At which biaxial strain in the (001) plane does the density of Hf2CoPt3Si4 (P-4m2) reach 11.808 g/cm³, within 0.020 g/cm³? Calculations with PBE in VASP 6.6.1 are used to find out. The available settings are limited to 0, +1.5, +3 and +4.5 %.

We start at 0 %, which gives 11.980 g/cm³. The value so far is too high. Since stretching a crystal usually lowers its density, the next run uses +3 %, which gives 11.671 g/cm³. A linear estimate from the last two runs points to about +1.7 %. The closest setting we can use is +1.5 %, and it gives 11.821 g/cm³. That falls within tolerance, which finishes the search in three runs.